### Shear strain between [1-100] and [0001] and the mean nearest-neighbour distance of GeSnTeS (R3m)

The search described here concerns the shear strain between [1-100] and [0001] at which the mean nearest-neighbour distance of GeSnTeS (R3m) attains 2.799 Å, allowing a deviation of 0.001 Å. It relies on calculations with rev-vdW-DF2, run in VASP 6.6.1. For this purpose, computations are limited to the values 0, +1.12, +2.25 and +3.38 %.

An initial calculation at +3.38 % yields 2.796 Å. Because the initial run employed an extreme setting and its result fell short of the target, the search can continue in one direction only. The setting +2.25 % is taken next and yields 2.799 Å. This agrees with the target within the tolerance, so no further calculation is required.